The target is a lattice parameter a of 4.0314 Å for In2SeS (Pmn2_1), with a tolerance of 0.0040 Å. The setting varied is the pressure. Each run uses PBE in Quantum ESPRESSO 7.5. Calculations could be carried out at 0, 2, 4 and 6 GPa and at no other settings.

At 0 GPa, the calculation yields 4.0860 Å. The value obtained so far is too high. Since pressure usually shortens the lattice parameters, the search moves to 4 GPa. This run gives 4.0322 Å. This value meets the target of 4.0314 Å within the tolerance. The search is complete.